Goal: among 10 crystals of space group C2, find one with a band gap of 7.6 eV (tolerance 0.2 eV). Each candidate is calculated separately in GPAW 26.7.0 at the PBE0@PBE level. Geometries come from an earlier relaxation with r2SCAN.

Known mean atomic masses of the candidates:

| candidate | mean atomic mass (u) |
|---|---|
| Si4GeSnO12 | 27.54 |
| Cs2GePbO4 | 76.21 |
| Sn2TeS3 | 76.87 |
| CdSi2SnO7 | 36.30 |
| Si2GeSnO8 | 31.29 |
| Sn2SeS3 | 68.76 |
| LaLuSi2O7 | 43.82 |
| HfSi3Ge2N8 | 37.15 |
| Si2GeO6 | 24.98 |
| Al2Ga2SbAs2P | 62.00 |

Guide for the choice: in earlier results for crystals of space group C2, a higher mean atomic mass mostly comes with a smaller band gap.

The first calculation, for Cs2GePbO4, gives 4.4 eV.

The result lies below the target. The next candidate therefore has a lower mean atomic mass: LaLuSi2O7, at 43.82 u, which gives 7.5 eV.

That matches. Search done after two runs.